### Setting the biaxial strain in the (010) plane so that ReMo3S8 (Pmm2) has the required in-plane stress

Which biaxial strain in the (010) plane gives ReMo3S8 (Pmm2) an in-plane stress of −2.2 GPa, within 0.4 GPa? Runs with rev-vdW-DF2 in VASP settle this. Calculations can only be run at the following settings: -1.6, -0.8, +0.8 and +1.6 %.

At −1.6 % the result is −3.8 GPa. So far the result is too low, and more stretching needs more tensile stress. This points to +0.8 %, where we obtain 1.7 GPa. Linearly, the target would lie at about −0.90 %. The closest setting available is −0.8 %. It gives −1.9 GPa. That lies within the tolerance, and the search is complete after three runs.